Locating the strain along [001] under uniaxial stress that yields a desired Fermi velocity for Zr2CN (P4/mmm)

At which strain along [001] under uniaxial stress does the Fermi velocity of Zr2CN (P4/mmm) reach 8.062 ×10⁵ m/s, within 0.008 ×10⁵ m/s? We answer this with LDA calculations in the unnamed plane-wave code. Runs can be carried out only at -3, -1.5, 0, +1.5 and +3 %, with no intermediate settings.

At 0 %, the initial calculation yields 8.022 ×10⁵ m/s. This is too low, and one run does not show which direction raises it. A second run at +1.5 % gives 7.971 ×10⁵ m/s. A linear estimate from the last two points places the target near −1.2 %. We run the closest setting, −1.5 %, and obtain 8.061 ×10⁵ m/s. This value falls inside the tolerance, which concludes the search.